The question here concerns Sc2O3 (R-3c): for what strain along [0001] under uniaxial stress is its maximum zone-centre phonon frequency without LO shift equal to 641.49 cm⁻¹, within 0.50 cm⁻¹? I address it with PBEsol, as implemented in VASP. The available data are limited to the settings -2, -1, 0, +1 and +2 %.

At 0 %, the starting point, the result is 638.02 cm⁻¹. The result falls short of the target. To learn which way to proceed, I ran a second calculation at -1 %, with the result 640.07 cm⁻¹. From the last two runs, a linear estimate puts the target at roughly -1.7 %. At -2 %, the nearest available setting, the result is 642.38 cm⁻¹. No setting meets the tolerance. The target of 641.49 cm⁻¹ lies between the results for -2 % and -1 %, two neighbouring settings, but neither comes close enough. The nearer of the two is -2 %, with 642.38 cm⁻¹, and a straight line between the two results reaches the target at about -1.6 %.